**Which pressure gives Zn2Cd4TeS5 (P3m1) the wanted mean nearest-neighbour distance**

Aim: find the pressure at which Zn2Cd4TeS5 (P3m1) has a mean nearest-neighbour distance of 2.444 Å, within 0.001 Å. Calculations with r2SCAN+D3(BJ) in the unnamed code. Settings that can be run are limited to 0, 0.5, 1 and 2 GPa.

The first calculation, at 2 GPa, yields 2.429 Å. Value too low at this point. Because pressure usually brings the atoms closer together, the correction points toward 1 GPa. Run at 1 GPa: 2.440 Å. From a linear estimate through the last two points, the target lies at about 0.64 GPa. The nearest setting available is 0.5 GPa, which gives 2.446 Å. Search ended without a match. The results for 0.5 GPa and 1 GPa, which are neighbouring settings, lie on either side of 2.444 Å, both outside tolerance. 0.5 GPa is closest at 2.446 Å. Interpolated setting for the target: about 0.67 GPa.